### Screening crystals that contain iridium for a wanted net spin moment per atom

We have 14 crystals that contain iridium and want the one whose net spin moment per atom is 1.33 μB, within 0.05 μB. Each candidate gets its own PBEsol calculation in GPAW, one after another. The earlier calculations give us the density of states near the Fermi level of every candidate, as the table shows:

\begin{tabular}{lr}
\hline
candidate & DOS within 0.2 eV of the Fermi level (states/eV per atom) \\
\hline
CoNi2Ir3Si3 (I-4m2) & 1.07 \\
Co5Ir (C2/m) & 1.36 \\
Co3NiIr2 (C2/m) & 1.32 \\
CrFeIr4Ge2 (R-3m) & 0.89 \\
MnIrSb (half-Heusler) & 0.42 \\
Al4Co2NiIr (Pmm2) & 0.51 \\
CoIrMo2 (P3m1) & 0.96 \\
GaFe2Ir (Heusler) & 1.13 \\
FeCoPdIr (Pmmm) & 1.13 \\
TaCoNiIr (Pmmm) & 0.64 \\
CdCoIrSi (P4mm) & 0.52 \\
CaIr2O6 (P-31m) & 0.74 \\
SrCaHfIrO6 (I-4) & 0.44 \\
MnIr (CsCl type) & 0.83 \\
\hline
\end{tabular}

Earlier results for crystals that contain iridium show that a higher density of states near the Fermi level mostly goes with a larger net spin moment per atom, and we use that to pick the next candidate.

1. The first candidate is CaIr2O6, with a net spin moment per atom of 0.22 μB.
2. Since that is too low, Co3NiIr2, with a higher density of states near the Fermi level of 1.32 states/eV per atom, is next. Result: 0.90 μB.
3. The value is too low. The next choice is therefore Co5Ir, which has a higher density of states near the Fermi level of 1.36 states/eV per atom, and its result is 1.33 μB.

That matches the target of 1.33 μB, so this is the crystal the search was after.